Among 11 crystals that contain aluminium, we look for one whose transverse speed of sound comes to 1.98 km/s within 0.05 km/s, calculating the transverse speed of sound with GFN1-xTB in tblite 0.8.0 for one candidate after another.

For each of the candidates, the volume per atom has been determined in previous calculations. The values are as follows.

```json
[
  {"candidate": "Al4AsP3", "structure": "Cm", "volume per atom (Å³)": 21.43},
  {"candidate": "AlGaInAs3", "structure": "Cm", "volume per atom (Å³)": 23.55},
  {"candidate": "Al6SbAsP4", "structure": "C222", "volume per atom (Å³)": 21.94},
  {"candidate": "Al3GaInP5", "structure": "R3m", "volume per atom (Å³)": 22.56},
  {"candidate": "Al4As3P", "structure": "R3m", "volume per atom (Å³)": 21.56},
  {"candidate": "AlIn2P3", "structure": "P3m1", "volume per atom (Å³)": 24.62},
  {"candidate": "Ga3AlAs4", "structure": "P-4m2", "volume per atom (Å³)": 23.42},
  {"candidate": "Al2GaIn2P5", "structure": "R3m", "volume per atom (Å³)": 23.46},
  {"candidate": "Al3As2P", "structure": "P3m1", "volume per atom (Å³)": 21.51},
  {"candidate": "GaAlAs2", "structure": "P-4m2", "volume per atom (Å³)": 22.81},
  {"candidate": "Al6AsP5", "structure": "P3m1", "volume per atom (Å³)": 21.45}
]
```

Earlier results for crystals that contain aluminium show that those with a larger volume per atom mostly have a lower transverse speed of sound. This guides the choice among the candidates.

1. We begin with GaAlAs2, for which the calculation gives 2.55 km/s.
2. The value is above the target, and the next candidate is therefore AlGaInAs3, whose volume per atom of 23.55 Å³ is larger. Its result is 1.95 km/s.

That agrees with 1.98 km/s within the tolerance, so this crystal is the one we were looking for.